We are looking for a crystal among 11 elemental crystals with a minimum optical phonon frequency of 65.0 cm⁻¹, give or take 4.0 cm⁻¹. Each candidate is calculated in turn with PET-OMAD-S in UPET 0.3.1.

From previous calculations, we already know the mean nearest-neighbour distance of every candidate. They are listed below.

```
candidate      mean nearest-neighbour distance (Å)
Pb (hcp)                                     3.474
Bi (I4_1/amd)                                3.225
Sn (Ia-3)                                    2.848
P (R-3m)                                     2.303
Ta (hcp)                                     2.922
Tc (hcp)                                     2.688
Li (hcp)                                     3.052
Ge (I4_1/amd)                                2.651
Rh (R-3m)                                    2.664
Ge (Ia-3)                                    2.451
Bi (R-3m)                                    3.078
```

For elemental crystals, earlier results suggest that the mean nearest-neighbour distance and the minimum optical phonon frequency tend to move in opposite directions: a larger mean nearest-neighbour distance mostly means a lower minimum optical phonon frequency. That guides which candidate to try.

Our first calculation is for Tc. The result is 129.4 cm⁻¹. That is too high, so we pick a crystal with a larger mean nearest-neighbour distance next: Li, whose mean nearest-neighbour distance is 3.052 Å. It gives 126.2 cm⁻¹. Too high, so the next candidate should have a larger mean nearest-neighbour distance. We take Pb (3.474 Å) and get 21.0 cm⁻¹. A linear estimate based on the last two results lands at a mean nearest-neighbour distance of about 3.297 Å. The nearest remaining candidate, Bi (I4_1/amd) (3.225 Å), gives 29.4 cm⁻¹. The result is below the target, so we move to a smaller mean nearest-neighbour distance and try Bi (R-3m), at 3.078 Å. It gives 64.2 cm⁻¹. The result falls inside the tolerance, so this crystal is the one we were after.